## Searching among crystals that contain oxygen for a given density

Among 10 crystals that contain oxygen, we look for one whose density is 6.474 g/cm³, allowing 0.100 g/cm³. Each candidate's density is calculated in turn using MACE-MPA-0+D3(BJ) in MACE 0.3.16. The table below gives the mean atomic mass of each candidate, which is already known.

\begin{tabular}{lrr}
\hline
candidate & structure & mean atomic mass (u) \\
\hline
Lu2Si2O7 & P2\_1/m & 47.10 \\
SrZrAl2O6 & P4/mmm & 32.88 \\
Ba2ScTaO6 & Fm-3m & 59.66 \\
ZrHfSO & P3m1 & 79.44 \\
TiVO4 & Pmn2\_1 & 27.13 \\
La2MgMnO6 & R-3 & 45.31 \\
MgZn2GaInO6 & Pm & 39.60 \\
ZrHfTi2Pb4O12 & I4mm & 69.31 \\
Sr2ZrHfO6 & P4/mcc & 54.09 \\
La2YScO6 & Cm & 50.77 \\
\hline
\end{tabular}

To decide which candidate to try, we rely on earlier results for crystals that contain oxygen, in which those with a higher mean atomic mass mostly also have a higher density. La2YScO6 is calculated first, and its density is 5.833 g/cm³. The value is too low. A higher mean atomic mass should help, so we take Ba2ScTaO6, whose mean atomic mass is 59.66 u, and obtain 7.017 g/cm³. Drawing a straight line through the last two results, we expect the target near a mean atomic mass of 55.58 u. The closest remaining candidate is Sr2ZrHfO6 (54.09 u), which yields 6.449 g/cm³. The search is thus finished after three runs, since this crystal is the one we set out to find.